Goal: find the biaxial strain in its plane that brings the band gap of ScSbSe3 (single layer) to 1.437 eV within 0.006 eV, using r2SCAN calculations in GPAW 26.7.0. The settings open to me are -0.8, 0, +0.8 and +1.6 %. Nothing in between can be run.

At 0 % the result is 1.393 eV.

That is too low, and one run does not tell me which direction to go, so I tried +0.8 % next. It gives 1.355 eV.

The straight line through the last two results meets the target at about -0.93 %. At -0.8 %, the closest setting, the result is 1.436 eV.

This meets the target: at -0.8 % the result is 1.436 eV. The search took three runs.